**Targeting a prescribed density of HgSiO3 (C2/m) via the pressure**

At which pressure does HgSiO3 (C2/m) attain a density of 7.96 g/cm³ (tolerance 0.03 g/cm³)? This is addressed with PBE calculations performed in GPAW. Calculations are available only at the following settings: 0, 2, 4 and 6 GPa.

The search starts at 0 GPa, giving 7.52 g/cm³. The current value is too low. Since pressure raises the density, the next run uses 2 GPa and gives 7.70 g/cm³. The linear estimate is 4.9 GPa. The nearest setting, 4 GPa, is calculated next and gives 7.87 g/cm³. Since the previous step was too small, the next setting is 6 GPa, with 8.02 g/cm³. No available setting reproduces 7.96 g/cm³ within the tolerance. The results for 4 GPa and 6 GPa, which are neighbours, lie on either side of it. Of the two, 6 GPa is closer, at 8.02 g/cm³. A linear estimate between them gives about 5.2 GPa.

The table below lists every run in the sequence in which it was carried out.

```
pressure (GPa)  density (g/cm³)
0                          7.52
2                          7.70
4                          7.87
6                          8.02
```